The task is to find the biaxial strain in the (0001) plane for which the maximum zone-centre phonon frequency without LO shift of Ni3S2 (R32) equals 296.70 cm⁻¹, allowing 3.00 cm⁻¹. Runs are done with MACE-MPA-0 in MACE. Calculations are limited to the settings -3, -1.5, 0, +1.5 and +3 %.

At 0 % the result is 274.87 cm⁻¹.

Result below target, direction not yet known. A further run at -1.5 % gives 297.59 cm⁻¹.

Inside the tolerance, so search finished. Total: two runs.

For exactly 296.70 cm⁻¹, interpolation between the runs gives a setting of about -1.44 %.